The aim is a formation energy of −1.30 eV/atom, within 0.07 eV/atom, among 13 crystals that contain cadmium. Each candidate gets its own LDA calculation in SIESTA 5.4.2. From earlier runs, the volume per atom of each candidate is as follows.

\begin{tabular}{lr}
\hline
candidate & volume per atom (Å³) \\
\hline
Cd8Se5S3 (P2/m) & 20.943 \\
CdPbSeS (P3m1) & 30.843 \\
Mg2ZnCdO4 (Pm) & 12.568 \\
Cd4SnTe2S3 (I4mm) & 22.749 \\
MnZnCdSe3 (Imm2) & 24.608 \\
Zn2Cd2TeSeS2 (Amm2) & 24.299 \\
Mg5CdO6 (P-6m2) & 11.770 \\
InCdPS (R3m) & 24.627 \\
Mg2ZnCdS2O2 (Pm) & 16.491 \\
Mg2Zn5CdO8 (Cm) & 11.932 \\
CdSn2O3 (P4/nmm) & 18.046 \\
MgCd3Se2S2 (Cm) & 25.285 \\
ZnCd3S4 (Cm) & 22.703 \\
\hline
\end{tabular}

Previous data on crystals that contain cadmium link a larger volume per atom to a higher formation energy in most cases, and that steers which candidate comes next.

Starting with Cd8Se5S3, the result is −0.55 eV/atom. Above target, so the next pick is Mg2ZnCdS2O2, whose volume per atom, 16.491 Å³, is smaller. Result: −1.62 eV/atom. A linear estimate from the last two results places the target near a volume per atom of 17.822 Å³. The closest remaining candidate is CdSn2O3 (18.046 Å³), which gives −1.28 eV/atom. This is the crystal we were looking for, so the search stops here.